Setting the density of GaIn3As3P (Pmm2) through the share of As replaced by Sb

I looked for the share of As replaced by Sb at which the density of GaIn3As3P (Pmm2) reaches 5.49 g/cm³, within 0.01 g/cm³, by calculating it with PBEsol in VASP 6.6.1. Only 0, 33.3, 66.7 and 100 % can be used as settings.

I started at 66.7 %, which gives 5.45 g/cm³.

Because the result is too low and a single point gives no direction, the next run was at 33.3 %. It yields 5.40 g/cm³.

A linear estimate from the last two points gives about 93 %, so I chose the nearest available setting, 100 %. This yields 5.49 g/cm³.

That is close enough to the target of 5.49 g/cm³, and no further runs were needed.